Determination of the share of Cd replaced by Hg required for a given volume per atom of CdSe (wurtzite)

Calculations with PBEsol, carried out in the unnamed code, are used to find the share of Cd replaced by Hg at which CdSe (wurtzite) has a volume per atom of 28.65 Å³, to within 0.04 Å³. At settings other than 0, 25, 50, 75 and 100 %, no runs could be done.

At 100 %, the first calculation yields 28.87 Å³. At the outermost setting the first result exceeds the target. The remaining candidates all lie on one side of it, so 50 % follows, with the result 28.50 Å³. By a linear estimate based on the last two runs, the target lies at about 70 %. The next run is therefore at 75 %, with the result 28.68 Å³. At 75 % the value is 28.68 Å³, which satisfies the target. In all, three runs were required.

The runs are summarized below in the order in which they were performed.

| share replaced (%) | volume per atom (Å³) |
|---|---|
| 100 | 28.87 |
| 50 | 28.50 |
| 75 | 28.68 |